### Locating the strain along [0001] under uniaxial stress that yields a desired mean nearest-neighbour distance for V2AlC (P6_3/mmc)

At which strain along [0001] under uniaxial stress does the mean nearest-neighbour distance of V2AlC (P6_3/mmc) reach 2.1935 Å, within 0.0008 Å? We answer this with r2SCAN calculations in the unnamed plane-wave code. Runs can be carried out only at 0, +1, +2 and +3 %, with no intermediate settings.

Starting from 0 %, the calculation gives 2.1880 Å.

+1 % is chosen next because the value is too low and stretching a crystal usually moves its atoms apart. This run gives 2.1933 Å.

This value falls inside the tolerance, which concludes the search.